Aim: among 10 crystals that contain phosphorus, find one with an effective hole mass of 0.33 mₑ (tolerance 0.01 mₑ). Each candidate is calculated in turn with rev-vdW-DF2, using VASP.

Previously calculated minimum direct gap per candidate:

```
candidate  structure  minimum direct gap (eV)
Pb3P2O8         R-3m                     3.49
GePbPBr       Pmn2_1                     1.03
GaB3P2N2       P-6m2                     0.70
BP          P6_3/mmc                     0.83
CdPTe3           R-3                     0.50
AlB5P2N4        P3m1                     0.99
P2Te2S          R-3m                     0.57
Al2B4P3N3       Amm2                     1.31
Sn2PF         Pmn2_1                     0.93
GeSnPCl       Pmn2_1                     1.22
```

For crystals that contain phosphorus, a larger minimum direct gap has mostly gone with a larger effective hole mass in earlier results. This guides the choice here. Run 1: Pb3P2O8, with an effective hole mass of 1.75 mₑ. Since the last result is too high, tried GaB3P2N2 (a smaller minimum direct gap, 0.70 eV) and got 0.21 mₑ. From a linear estimate the target should lie at a minimum direct gap of about 0.92 eV. The nearest candidate still untried is Sn2PF, at 0.93 eV, which gives 0.50 mₑ. A straight line through the last two results puts the target at a minimum direct gap of about 0.80 eV. Nearest of those left is BP, at 0.83 eV, and it gives 0.33 mₑ. Match found: this is the crystal that was looked for. Search closed.